The goal is a longitudinal speed of sound of 3.88 km/s for Li3PS4 (I-42m), with a tolerance of 0.04 km/s. We vary the share of S replaced by Se and calculate each case with SevenNet-0+D3(BJ) in SevenNet. Runs can only be made at 25, 50, 75 and 100 %.

The search begins at 100 %, and this run gives 3.06 km/s. The opening run, at one extreme of the settings, fell short of the target. Because of this, only settings on one side are left. We try 75 % next and obtain 3.14 km/s.

The change helped, yet the target is still ahead. The next run, at 50 %, yields 3.53 km/s. A straight line through the last two runs reaches the target at about 28 %. The nearest available setting is 25 %, which gives 3.87 km/s. The result lies within the tolerance, so no further runs are needed.

All runs mentioned above are shown in the table below. Their order follows the order of the work.

| share replaced (%) | longitudinal speed of sound (km/s) |
|---|---|
| 100 | 3.06 |
| 75 | 3.14 |
| 50 | 3.53 |
| 25 | 3.87 |